The question addressed here is at which pressure the mean nearest-neighbour distance of MgPbS2 (R3m) reaches 2.5686 Å, within 0.0060 Å, and it is answered by SevenNet-0 calculations in SevenNet 0.13.0. Calculations are available only at 0, 2, 4, 6 and 8 GPa, so the answer can be given only in terms of these settings.

At 2 GPa, the initial run produces 2.5268 Å. The value obtained so far is too low, and since pressure usually brings the atoms closer together, the next run was placed at 0 GPa, which gave 2.5655 Å. The result is thus within the tolerance, which concludes the search after two runs.